We determine, through calculations with PET-OMat-S in UPET, the biaxial strain in the (001) plane at which the density of SiGeN2O (Cm) equals 3.586 g/cm³ within 0.010 g/cm³. Runs were possible at -1.5, 0, +1.5 and +3 % and at no other settings, which limits the question to these points.

We begin at 0 %, which yields 3.680 g/cm³. The value so far was too high. Because stretching a crystal usually lowers its density, the next run used +1.5 %, which gave 3.590 g/cm³. This lies within the tolerance, so the search ends here.